Goal: a volume per atom of 12.967 Å³ (within 0.005 Å³) for Ni3PdSi4 (Pm), reached by changing the strain along [001] under uniaxial stress. Calculations were done with PET-OMat-S in UPET. Calculations could be set up at 0, +1.2, +2.4 and +3.6 % and at no other settings.

Starting at 0 %, we obtained 12.868 Å³. Because stretching a crystal usually gives it more volume and the last result was too low, the next setting followed directly: +2.4 %. Its run gave 12.930 Å³. Following a straight line through the last two points, the target should be reached near +3.8 %. We used +3.6 %, the nearest available setting, and obtained 12.965 Å³. With that, the target was met and the search was closed.